Which share of O replaced by S puts the formation energy of Zr2HfTiO8 (C222) at -2.88 eV/atom, within 0.10 eV/atom? Calculations with r2SCAN in VASP settle it. Runs are only available at 0, 25, 50, 75 and 100 %.

First run at 100 %, result -1.61 eV/atom.

The value from the first run, at the edge of the available settings, is too high. That leaves one direction only, and 75 % gives -1.91 eV/atom.

Not far enough yet. Going further, to 50 %, gives -2.44 eV/atom.

Drawing a straight line through the last two results gives about 29 %. At 25 %, the closest setting, the result is -2.93 eV/atom.

Close enough to -2.88 eV/atom, so that ends the search after four runs.